Which pressure gives ZrN (rock salt) a bulk modulus of 291.0 GPa, to within 2.0 GPa? Runs with PBEsol in Quantum ESPRESSO settle the question. Only the settings 0, 2.5, 5 and 10 GPa are available for runs.

A first calculation at 2.5 GPa gives 281.0 GPa.
Too low, and with only one point you cannot tell the direction. The next run, at 0 GPa, gives 270.3 GPa.
A straight line through the last two runs reaches the target at about 4.8 GPa. The nearest available setting is 5 GPa, which gives 291.6 GPa.
This lies within the tolerance, so the search stops.